TiSnO3 (Amm2): setting the density by changing the pressure

For TiSnO3 (Amm2), the pressure is changed until the density is 5.87 g/cm³, within 0.02 g/cm³. All runs are done with PBEsol in GPAW 26.7.0. Only the values 0, 2.5, 5 and 10 GPa can be sampled in the calculations.

A first run at 0 GPa yields 5.74 g/cm³.

The value is too low at this point. We moved to 2.5 GPa, since pressure raises the density. The new value is 5.87 g/cm³.

The result is within the tolerance, so the search stops. In total we made two runs.